## Locating the biaxial strain in the (001) plane at which ZrHfO4 (P-4m2) reaches a target mean nearest-neighbour distance

At which biaxial strain in the (001) plane does the mean nearest-neighbour distance of ZrHfO4 (P-4m2) reach 2.0959 Å, within 0.0010 Å? This is answered with SevenNet-0+D3(BJ) calculations in SevenNet. The available settings are limited to -1.6, -0.8, 0, +0.8 and +1.6 %.

Starting at 0 %, the calculation gives 2.0812 Å. The result so far is too low, and stretching a crystal usually moves its atoms apart. This points to +0.8 %, which gives 2.0882 Å.

The last two runs, joined by a straight line, put the target near +1.68 %. The run at +1.6 %, the closest setting available, gives 2.0955 Å. The target was 2.0959 Å. This result is within tolerance, and the search stops here.